Target: a band gap of 3.58 eV, within 0.07 eV, among 10 crystals that contain arsenic. Each candidate is calculated in turn using PBEsol+D3(BJ) in PySCF. All structures were relaxed with r2SCAN before these calculations.

Known values of mean atomic mass for all candidates are as follows.

| candidate | structure | mean atomic mass (u) |
|---|---|---|
| Al4SbAsP2 | R3m | 45.8 |
| SrBiAsO6 | P312 | 51.9 |
| Al4SbAs3 | Amm2 | 56.8 |
| LiZnAs | half-Heusler | 49.1 |
| SrAs2O6 | P-31m | 37.1 |
| ZnSiAs2 | I-42d | 60.8 |
| HgSiSbAs | I2_12_12_1 | 106.3 |
| Al4As3P | Amm2 | 45.5 |
| Cd2Sn2AsP3 | C2 | 78.8 |
| Cd2GeSnAsP3 | P1 | 73.0 |

The choice is guided by earlier results for crystals that contain arsenic: where the mean atomic mass is higher, the band gap is mostly smaller.

1. A first calculation, for ZnSiAs2, gives 1.08 eV.
2. Too low, so the search moves to a lower mean atomic mass and takes SrAs2O6, with 37.1 u. The result is 3.55 eV.

The search ends with this crystal, which meets the target after two runs.